Here is how I searched 14 crystals of space group Imm2 that contain silicon for a formation energy of -0.54 eV/atom, to within 0.09 eV/atom. Each candidate was calculated separately with PBEsol in GPAW.

The table below lists the volume per atom of each candidate, which I took from earlier calculations.

```
candidate,volume per atom (Å³)
CoPdRuSi6,14.2
W4SiGe7,14.7
Si2Ge3Sn,23.5
Ti3SiO4,10.2
TiSiO4,21.2
Si4GeSn,22.7
Si2GeSnO8,9.4
HfTiNb2Si8,14.8
SiGe4Sn,24.2
SiGeSn,25.2
Si3Sn2C,20.4
Si5C,16.3
ZrHfNb2Si8,15.4
Si3Ge2Sn,23.2
```

From what we already know about crystals of space group Imm2 that contain silicon, a higher formation energy usually comes with a larger volume per atom. That guided the next pick.

I began with Si3Ge2Sn and found a formation energy of 0.09 eV/atom. The result exceeded the target, and a candidate with a smaller volume per atom was chosen, Si3Sn2C at 20.4 Å³. This gave 0.43 eV/atom. This didn't follow the rule: Si3Sn2C took me further from the target. Evidently volume per atom doesn't decide everything, so I continued. We need to come down, so we try ZrHfNb2Si8, whose volume per atom of 15.4 Å³ is smaller. The calculation gives -0.59 eV/atom. That makes this the crystal I was after, matching -0.54 eV/atom closely enough.